Finding the right thickness of a film with (0001) faces for a chosen mean nearest-neighbour distance in SiO2 (P3_221)

At what thickness of a film with (0001) faces does the mean nearest-neighbour distance of SiO2 (P3_221) reach 1.5878 Å, to within 0.0008 Å? Calculations with r2SCAN in the unnamed plane-wave code answer the question. The calculations can only be run at a fixed set of settings, however: 7.3, 9.1, 10.9 and 12.7 Å.

The opening run is made at 12.7 Å and returns 1.5915 Å. The search began at an extreme setting, and the result came out too high. That leaves settings on one side only. Trying 9.1 Å next gives 1.5833 Å. The target lies between the results at 9.1 Å and 12.7 Å, so the next run is at 10.9 Å, between the two. It gives 1.5880 Å. This falls within the tolerance of the target, and the search ends after three runs.